Adjusting the band gap of CaSO4 (Cmcm) by varying the biaxial strain in the (100) plane

Here the aim is to adjust the biaxial strain in the (100) plane until the band gap of CaSO4 (Cmcm) comes within 0.01 eV of 6.74 eV. Each run is a calculation with r2SCAN+rVV10 in VASP 6.6.1. It should be mentioned that the crystal structures were taken from an earlier relaxation with PBEsol. It should be kept in mind that runs are possible at -0.5, 0, +0.5 and +1 % and at no other settings.

The first run, at 0 %, gives 6.79 eV. Because the value is too high and one run gives no sense of direction, we make a second run, at -0.5 %. This gives 6.84 eV. If we draw a straight line through the last two runs, it meets the target at roughly +0.50 %. We therefore take the nearest available setting, +0.5 %, and obtain 6.74 eV. The value agrees with the target of 6.74 eV within the tolerance, which concludes the search after three runs.